The target is a density of 5.2 g/cm³, within 0.1 g/cm³, among 9 crystals of space group P2/m that contain sulfur. Each candidate's density is calculated in turn with PBE+D3(BJ) in GPAW.

The table gives the known mean atomic mass of each candidate.

| candidate | mean atomic mass (u) |
|---|---|
| Sb4Te3S3 | 97 |
| Zr2HfSnS8 | 61 |
| As4Te3S3 | 78 |
| ZrHf3S8 | 74 |
| Bi4Te3S3 | 131 |
| ZrHf2SnS8 | 69 |
| NbPtSe2S2 | 85 |
| HfNbS4 | 67 |
| TaSnSe2S2 | 87 |

Earlier results for crystals of space group P2/m that contain sulfur show that those with a higher mean atomic mass mostly have a higher density. I used this to choose the candidates.

For TaSnSe2S2, the first candidate, the result is 6.3 g/cm³. The value is too high, so a lower mean atomic mass is needed. Zr2HfSnS8, at 61 u, gives 4.6 g/cm³. The last two results give a linear estimate of about 70 u for the mean atomic mass. Among the remaining candidates, ZrHf2SnS8 is nearest at 69 u. It gives 5.2 g/cm³. This is the crystal I was looking for, so the search ends here.